### Search for a specified effective electron mass in crystals of space group P-1

Using PBE+D3(BJ) in GPAW, we calculate the effective electron mass of 10 crystals of space group P-1 one by one until a value of 0.406 mₑ, within 0.090 mₑ, is found.

Earlier calculations provide the band gap of each candidate, listed as follows.

\begin{tabular}{lr}
\hline
candidate & band gap (eV) \\
\hline
RbBH8O7 & 3.89 \\
NaBH8O7 & 4.04 \\
Sn3Se2S4 & 0.87 \\
V2O5 & 1.81 \\
In2SeS & 0.71 \\
Re3Te2Se2Br & 0.61 \\
NbSe2Br2 & 0.83 \\
BiPF10 & 1.98 \\
SbPF10 & 4.16 \\
Sn3Se4S2 & 0.58 \\
\hline
\end{tabular}

Earlier results for crystals of space group P-1 show that those with a larger band gap mostly have a larger effective electron mass. This guides the choice of candidates.

1. BiPF10 is calculated first and gives an effective electron mass of 1.694 mₑ.
2. This is above the target, so a crystal with a smaller band gap is next: Sn3Se4S2, with 0.58 eV. It gives 0.298 mₑ.
3. A straight line through the last two results puts the target at a band gap of about 0.69 eV. Of the remaining candidates, In2SeS comes nearest (0.71 eV), and it gives 0.248 mₑ.
4. The result for In2SeS moved away from the target, against the rule of thumb, so the band gap is not the only factor. The search continues. To raise the result, we select Sn3Se2S4, with a larger band gap of 0.87 eV. Its value is 0.346 mₑ.

This crystal meets the target, and no further candidates are examined.